At which biaxial strain in the (001) plane does the volume per atom of ScAlN2 (P4/mmm) reach 10.333 Å³, within 0.030 Å³? Calculations with PBE in VASP answer this. Only the settings -2, -1, 0, +1 and +2 % are available for runs.

A first run is made at 0 %. It gives 10.204 Å³. It is known that stretching a crystal usually gives it more volume. As the value obtained so far is too low, the search moves to +1 %, and the result there is 10.338 Å³. This meets the target of 10.333 Å³ within the tolerance, and no further runs are needed.